Identifying a crystal with a prescribed mean nearest-neighbour distance among crystals that contain magnesium

To find a crystal among 16 crystals that contain magnesium whose mean nearest-neighbour distance equals 2.099 Å within 0.060 Å, we calculated the mean nearest-neighbour distance candidate by candidate using r2SCAN in GPAW 26.7.0.

For all candidates, the mean atomic mass is available in advance and is summarized below.

| candidate | mean atomic mass (u) |
|---|---|
| KMgBiH6 (P3m1) | 30.94 |
| MgS2 (R-3m) | 29.48 |
| CsKMgTe2 (P-4m2) | 90.30 |
| MgSe (NiAs type) | 51.64 |
| NaMgP (P6_3mc) | 26.09 |
| MgB (P6_3/mmc) | 17.56 |
| MgC2 (C2/c) | 16.11 |
| MgScSe2I (I-4m2) | 70.82 |
| SrMgC2O6 (Pmc2_1) | 23.19 |
| Mg2CdPb (F-43m) | 92.05 |
| MgCu3O4 (Pm-3m) | 34.87 |
| MgO (wurtzite) | 20.15 |
| Mg3P2 (P-3m1) | 26.97 |
| LiMg2Ge (Heusler) | 32.05 |
| Mg3ZnTe2Se2 (Cmmm) | 68.93 |
| LiMgSn (half-Heusler) | 49.98 |

Earlier results for crystals that contain magnesium show that those with a higher mean atomic mass mostly also have a larger mean nearest-neighbour distance, and this trend guided the choice among the candidates.

The search started with MgC2, whose mean nearest-neighbour distance comes out as 1.592 Å. This is below the target, so we turned to a crystal with a higher mean atomic mass, namely MgCu3O4 (34.87 u), which gives 2.101 Å. The crystal thus meets the target of 2.099 Å within the tolerance and is the one the search was aimed at.